## Locating a wanted shear modulus among crystals that contain gallium

The task is to find, among 13 crystals that contain gallium, a crystal whose shear modulus lies within 4 GPa of 25 GPa. Candidates are calculated one after the other with PET-OMAD-S in UPET 0.3.1.

Values of the formation energy for all candidates come from earlier calculations and are shown here.

| candidate | formation energy (eV/atom) |
|---|---|
| Mg2VGaP4 (I-4) | −0.2796 |
| GaInSbN (Pmm2) | 0.0738 |
| GaAlSb2 (P-4m2) | −0.1182 |
| Sc4AlGaN6 (C2) | −1.5941 |
| GaSb (R-3m) | −0.0529 |
| Sc3GaInN5 (Cm) | −1.2168 |
| GaIn3Te3Se (Cm) | −0.3045 |
| GaIn5As2P4 (P1) | −0.2217 |
| Al3GaIn2N6 (Cm) | −0.8138 |
| Hf4ZnAl4Ga2Ag (P-1) | −0.4207 |
| GaAs (Pa-3) | −0.1927 |
| Al3Ga5Au4 (P-43m) | −0.3138 |
| Sc4Ga3PN8 (Pm) | −1.0570 |

Since earlier results for crystals that contain gallium show that those with a higher formation energy mostly have a lower shear modulus, the formation energy of each candidate offered a guide to where its shear modulus would lie.

1. The first candidate is Al3GaIn2N6, and its shear modulus comes out as 85 GPa.
2. This is too high, so a crystal with a higher formation energy is next: GaSb, whose formation energy is −0.0529 eV/atom. It gives 23 GPa.

This is the crystal sought, since its result meets the target of 25 GPa.